In this example we had 12 crystals that contain mercury and wanted to find one with a maximum zone-centre phonon frequency without LO shift of 264 cm⁻¹, within 20 cm⁻¹. We calculated the maximum zone-centre phonon frequency without LO shift with MACE-MPA-0 in MACE, one candidate at a time.

We began by looking up the bulk modulus of each candidate, which earlier calculations had already provided. These values are collected here.

| candidate | bulk modulus (GPa) |
|---|---|
| MgZnHg2Te4 (Pmm2) | 36.49 |
| AlGaHgO4 (R3m) | 153.98 |
| Zn2Hg2SeS3 (R3m) | 54.19 |
| Zn2HgS3 (P6_3mc) | 59.67 |
| MgZn2HgSe4 (Pmm2) | 48.42 |
| MgHgC2O6 (R-3) | 96.91 |
| Li4Hg2SiGeO8 (Pm) | 72.08 |
| Zn4HgSe2S3 (R3m) | 57.51 |
| Mg2HgS3 (P3m1) | 53.52 |
| CdHg4TeS4 (R3m) | 43.25 |
| GdTlHg (P6_3/mmc) | 47.24 |
| Mg2CdHg3O6 (C2/m) | 86.54 |

We used a trend seen in earlier results for crystals that contain mercury: those with a higher bulk modulus mostly had a higher maximum zone-centre phonon frequency without LO shift. This guided which candidate we picked.

We started with Zn2Hg2SeS3. Its maximum zone-centre phonon frequency without LO shift was 299 cm⁻¹.

Too high. We moved to a crystal with a lower bulk modulus and chose MgZn2HgSe4, at 48.42 GPa. Its result was 280 cm⁻¹.

This was the crystal we had been looking for, so the search stopped here.